The task is to find the uniaxial strain along z at which Li2Se (antifluorite) has a pressure of 0.59 GPa, to within 0.08 GPa. The answer is sought through PBEsol calculations in the unnamed code. Results can be obtained at -2, -1.5, -1, -0.5, +0.5, +1.5, +2 and +3 % and at no other setting.

Starting at +3 %, one obtains -0.98 GPa.

The last value was too low, and stretching a crystal lowers the pressure in it. Accordingly, +2 % is tried next and yields -0.67 GPa.

Drawing a straight line through the two latest results gives roughly -2.06 %. The run is made at -2 %, the nearest available, and returns 0.74 GPa.

Linear estimation from the last two runs suggests -1.57 %. Taking the nearest available setting, -1.5 %, one obtains 0.55 GPa.

The result meets the target within the tolerance, and the search stops here, after four runs.